For Sn2CO2 (I-4m2), which pressure gives a lattice parameter c of 11.79 Å? A result within 0.02 Å counts. We find out with PBEsol in CP2K. Keep the available settings in mind. They are 0, 1.5, 3 and 6 GPa, and nothing in between.

First run: at 6 GPa, we get 11.64 Å.

The last value was too low. Since pressure usually shortens the lattice parameters, the right move is toward 1.5 GPa. The result there is 11.89 Å.

A straight line through the last two runs reaches the target at about 3.3 GPa. The nearest available setting is 3 GPa. It gives 11.79 Å.

Good, that is within the tolerance. No more runs are needed.